Which share of Al replaced by Sc gives AlAgO2 (R-3m) a refractive index at 193 nm of 1.888, within 0.020? This is found by calculation, with r2SCAN (shifted to the HSE06 gap) in VASP. The choice is restricted to 0, 33.3, 66.7 and 100 %.

A first run is made at 33.3 %. It gives 1.774. The value is below the target. With only one run the direction is unclear, so 0 % is tried next, giving 1.737.

Wrong direction. The next run is at 66.7 %, on the other side, and gives 1.898. The result is within the tolerance. The search is complete after three runs. Exactly 1.888 would lie at roughly 64.0 %, by interpolation between runs.